For Li3Al2 (R-3m), the density should reach 1.45 g/cm³, within 0.01 g/cm³. The task is to find the biaxial strain in the (0001) plane at which this happens. Each run is a PBE calculation in SIESTA. We were limited to runs at 0, +1, +2 and +3 %.

The search begins at 0 %. Here the result is 1.53 g/cm³.

So far the result is too high. Since stretching a crystal usually lowers its density, the next setting should be +2 %. The run with +2 % gives 1.47 g/cm³.

I drew a straight line through the last two results. It meets the target at about +2.7 %. The nearest setting is +3 %, which gives 1.44 g/cm³.

This value is close enough to 1.45 g/cm³. No further runs are needed.